The goal is a crystal with a Drude plasma energy of 6.378 eV, within 0.100 eV, from a pool of 11 crystals that contain silicon. Calculations with PBEsol, run in GPAW 26.7.0, check the candidates one by one.

Earlier calculations supply one number per candidate, the Fermi velocity:

| candidate | mean Fermi velocity (×10⁵ m/s) |
|---|---|
| Ir2SiGe (P4/mmm) | 5.9 |
| WSi (WC type) | 4.9 |
| Pt2SiGe (P4/mmm) | 6.8 |
| CoSi2 (fluorite) | 7.5 |
| TiTaSi2 (R-3m) | 4.1 |
| NbWSiC (P3m1) | 3.0 |
| ZrTiSi2 (P2/m) | 4.1 |
| TaNiSi (half-Heusler) | 3.9 |
| ZrHfSiC (P4/mmm) | 4.2 |
| MoSiC2 (R3m) | 3.1 |
| MoSiC2 (P-4m2) | 4.0 |

A pattern from earlier results for crystals that contain silicon helps here: those whose Fermi velocity is higher mostly have a Drude plasma energy that is higher. The first candidate is Pt2SiGe, with a Drude plasma energy of 6.817 eV. The value is above the target, so the next choice is Ir2SiGe, with a lower Fermi velocity of 5.9 ×10⁵ m/s, and it gives 6.401 eV. The value lies within the tolerance, which makes this crystal the answer to the search.